## K2NaCl3 (P-3m1): biaxial strain in the (0001) plane required for a given minimum direct gap

At which biaxial strain in the (0001) plane does the minimum direct gap of K2NaCl3 (P-3m1) come to 4.860 eV, within 0.006 eV? This is determined by calculations with PBEsol in VASP 6.6.1. Relaxation of the structures had been done separately with PBE. The available settings are limited to -2.4, -1.2, 0, +1.2 and +2.4 %, and no runs are possible in between.

The first run, at 0 %, gives 4.813 eV. Since the value is too low and one run does not show the trend, the next run is at -2.4 %. Result: 4.876 eV. The results at -2.4 % and 0 % bracket the target. A run at -1.2 %, between them, yields 4.862 eV. This agrees with the target within tolerance, which ends the search.